We want the biaxial strain in the (001) plane at which Sc2ZrAs2Se2 (Pmmm) has an in-plane stress of -5.434 GPa, give or take 0.500 GPa. I used LDA in GPAW 26.7.0 to find it. The settings available to me are -2, -1, +1 and +2 %, and nothing in between.

The first run, at +1 %, gives 2.385 GPa.

The current value is too high. The relevant fact here is that more stretching needs more tensile stress. Following it, the next setting is -2 %. That run gives -5.739 GPa.

That is within the tolerance, so the search stops here.

An interpolation between the runs places exactly -5.434 GPa near -1.89 %.